### Finding a crystal with a chosen mean nearest-neighbour distance among crystals of space group Cmmm

Among 11 crystals of space group Cmmm, one with a mean nearest-neighbour distance of 2.56 Å, within 0.03 Å, is to be found. Candidates are calculated one by one with MACE-MPA-0 in MACE 0.3.16. We already know the mean atomic mass of all candidates:

```
candidate  mean atomic mass (u)
Ta5CrC6                   85.73
Na6AgAuO4                 42.23
CoCu3                     62.39
SiSn3O8                   42.68
Ni3Cu                     59.91
NaNb2O5                   36.10
TiNbAl2                   48.68
YCo4Ni                    63.89
Co3Ir                     92.25
CrCoCl2F2                 36.64
Ca8Bi4SO                  86.04
```

We can be guided by a trend seen before in crystals of space group Cmmm: those with a higher mean atomic mass mostly have a larger mean nearest-neighbour distance. Starting with CrCoCl2F2, we find a mean nearest-neighbour distance of 2.19 Å. The value falls short, which points to a crystal with a higher mean atomic mass. For YCo4Ni (mean atomic mass 63.89 u) the calculation yields 2.48 Å. The result is below the target. The next candidate should have a higher mean atomic mass, so we take Ta5CrC6 (85.73 u) and obtain 2.18 Å. The value for Ta5CrC6 is further from the target than before. This shows that the mean atomic mass alone does not fix the result, and the search continues. Since the value is too low, we look for a higher mean atomic mass. Co3Ir, at 92.25 u, gives 2.57 Å. That matches the target of 2.56 Å, and the search is complete.